## Pressure required for a target volume per atom in TaNbN2 (P-6m2)

Calculations with PBEsol, carried out in Quantum ESPRESSO, were used to determine the pressure at which the volume per atom of TaNbN2 (P-6m2) equals 10.34 Å³ within 0.02 Å³. Calculations are available only at the following settings: 0, 3, 6 and 12 GPa.

A first calculation at 0 GPa gives 10.43 Å³.

As pressure lowers the volume per atom, and the value obtained so far was too high, the search continued with 3 GPa. The result was 10.34 Å³. With this result the target of 10.34 Å³ is met within the tolerance, and the search ends.